I search for the pressure that gives HgSiN2 (P3m1) a density of 8.78 g/cm³, within 0.03 g/cm³. The runs use r2SCAN in the unnamed plane-wave code. The available runs cover 0, 2.5, 5, 7.5 and 10 GPa, with nothing in between.

Starting at 0 GPa, I get a value of 8.66 g/cm³. The value so far is too low. Since pressure raises the density, I move to 2.5 GPa, which gives 8.79 g/cm³. That result is close enough to 8.78 g/cm³, and the search ends after two runs. Interpolating between the runs, exactly 8.78 g/cm³ would come at about 2.31 GPa.